Choice of a crystal among crystals that contain tellurium by band gap

Which of 11 crystals that contain tellurium has a band gap of 0.615 eV, within 0.070 eV? The band gap is calculated with GLLB-SC in GPAW, one candidate at a time. The geometries used here had been relaxed with PBEsol.

The table lists the known mean atomic mass of every candidate.

| candidate | mean atomic mass (u) |
|---|---|
| SnPb4Te2S3 (C2/m) | 129.89 |
| Zn6Te4SeS (C2) | 84.48 |
| Ge2Bi2Te3SeS (Cm) | 117.45 |
| MgCdTe2 (P3m1) | 97.98 |
| MgCd2Te3 (I-4m2) | 105.32 |
| Cd4HgTe5 (P3m1) | 128.82 |
| BeCd2HgTe4 (Pmm2) | 118.10 |
| Zn2TeS (P-4m2) | 72.60 |
| Sr3GeTe (P3m1) | 92.62 |
| Zn5TeSe2S2 (Imm2) | 67.66 |
| Zn6Cd2TeSeS6 (Pm) | 63.50 |

The search is guided by a trend seen in earlier results for crystals that contain tellurium: where the mean atomic mass is higher, the band gap is mostly smaller.

The search starts with BeCd2HgTe4, which gives 1.295 eV. Too high, so the search moves to a higher mean atomic mass. The choice is SnPb4Te2S3, with 129.89 u, which gives 0.603 eV. The result lies within the tolerance, so this crystal is the one sought. The search took two runs.